The aim is to find the pressure at which Al3Ni2 (P-3m1) attains a lattice parameter a of 3.9339 Å, to within 0.0030 Å. Calculations with EAM in LAMMPS 22 Jul 2025 provide the answer. We restrict the runs to 0, 2, 4 and 6 GPa, and no intermediate settings are computed.

At 0 GPa, the first calculation yields 3.9786 Å. The value so far is too high. Since pressure usually shortens the lattice parameters, the search moves to 4 GPa, which gives 3.9417 Å. A further step in the same direction, to 6 GPa, follows and gives 3.9252 Å. No available setting meets the target. The target of 3.9339 Å lies between the results for 4 GPa and 6 GPa, which are neighbours, and 4 GPa comes closest with 3.9417 Å. Linear interpolation between them places the target near 4.9 GPa.